**Finding the biaxial strain in the (111) plane at which Al3GaP4 (P-43m) reaches a target density**

This section seeks the biaxial strain in the (111) plane that brings the density of Al3GaP4 (P-43m) to 2.667 g/cm³, within 0.007 g/cm³. The calculations are done with PBE in Quantum ESPRESSO 7.5. Only the settings -1.6, -0.8, 0, +0.8 and +1.6 % were available for the runs.

At 0 %, the first run yields 2.735 g/cm³.

It is known that stretching a crystal usually lowers its density. With the present value too high, the next run therefore uses +1.6 %, which yields 2.668 g/cm³. The tolerance is satisfied at this point, which concludes the search.